**Search among crystals of space group Cmmm for a given longitudinal speed of sound**

Among 10 crystals of space group Cmmm, one with a longitudinal speed of sound of 4.62 km/s (within 0.20 km/s) is sought. Candidates are calculated one after the other with r2SCAN in VASP.

The following table lists the mean atomic mass of the candidates, which is known beforehand.

| candidate | mean atomic mass (u) |
|---|---|
| Ge4TeSe3 | 82 |
| SiGeO4 | 27 |
| Al3Pt5 | 132 |
| GeSnO4 | 43 |
| Zr3GeO8 | 40 |
| Pb4TeSe3 | 149 |
| Sn4TeSe3 | 105 |
| NbAl6W | 55 |
| LuWO4 | 70 |
| Si3GeO8 | 24 |

For crystals of space group Cmmm, earlier results show that a higher mean atomic mass mostly goes with a lower longitudinal speed of sound. This was used to guide the choice.

NbAl6W was calculated first and gives 6.92 km/s. As the result is above the target, Sn4TeSe3 was chosen next for its higher mean atomic mass (105 u). This gives 3.86 km/s. The linear estimate based on the last two points gives a mean atomic mass of about 93 u. Among the candidates not yet calculated, Ge4TeSe3 is closest at 82 u. It gives 4.58 km/s. This crystal meets the tolerance and is the one that was looked for.